The search runs over 10 films that contain zirconium. The target density of states near the Fermi level is 0.708 states/eV per atom, within 0.040 states/eV per atom. One candidate at a time gets a PBE calculation in Quantum ESPRESSO 7.5. The table below lists the mean nearest-neighbour distance for each candidate. These values come from earlier calculations.

| candidate | crystal structure | film | mean nearest-neighbour distance (Å) |
|---|---|---|---|
| ZrHfSi4(100) | Pmma | 7.3 Å | 2.525 |
| Zr2TiNbN4(010) | C2/m | 6.3 Å | 2.068 |
| ZrS(110) | P4/nmm | 5.1 Å | 2.587 |
| ZrAl3(100) | I4/mmm | 7.9 Å | 2.781 |
| Zr2CoP(010) | P2_1/m | 7.3 Å | 2.415 |
| Zr2TiC3(001) | Immm | 14.6 Å | 2.226 |
| Zr2InTlC2N2(110) | – | 9 Å, Tl at the surface | 2.188 |
| Zr4CoAu(100) | I422 | 10.0 Å | 2.652 |
| Zr3Al(111) | Cu3Au type | 10.1 Å | 3.013 |
| ZrAl2(10-10) | P6_3/mmc | 9.2 Å | 2.749 |

For films that contain zirconium, a larger mean nearest-neighbour distance mostly goes with a higher density of states near the Fermi level. That is what earlier results show. So it guides which candidate we pick.

We calculate ZrAl2(10-10) first and get 0.610 states/eV per atom. That is too low. So we want a crystal whose mean nearest-neighbour distance is larger. We take ZrAl3(100), with a mean nearest-neighbour distance of 2.781 Å. It gives 0.682 states/eV per atom. That result falls inside the tolerance. The search ends here with this crystal, after two runs.